## The formation energy of crystals that contain zinc: a search for a target value

Here we search among crystals. There are 11 crystals that contain zinc to choose from. We want a formation energy of -1.41 eV/atom (within 0.07 eV/atom). Each calculation uses VASP with PBE and covers one candidate.

To guide the choice, we use the mean atomic mass. It is known for all candidates, as listed below.

| candidate | structure | mean atomic mass (u) |
|---|---|---|
| VZn12Fe | Cmmm | 63.7 |
| Zn3P2O8 | C2/c | 29.7 |
| Y3ZnTlAsP3 | R3m | 78.3 |
| HoZn4Al4Ni4 | I4/mmm | 59.2 |
| Zn4SnS5 | I-4m2 | 54.1 |
| Mg4ZnSe5 | C2/m | 55.7 |
| Na2ZnO2 | Ibam | 28.7 |
| ZnCd3Se3S | R3m | 83.9 |
| MgZn5O6 | P3m1 | 37.3 |
| Zn5Co2Rh5C3 | Pmma | 66.4 |
| Zn3TeSe2 | Imm2 | 80.3 |

Among crystals that contain zinc, a higher mean atomic mass mostly goes with a higher formation energy. This guides our choice. First up: VZn12Fe. We get a formation energy of 0.07 eV/atom. Since the value exceeds the target, the next candidate should have a lower mean atomic mass. This is Na2ZnO2, at 28.7 u, which yields -1.36 eV/atom. This crystal is the one we were looking for.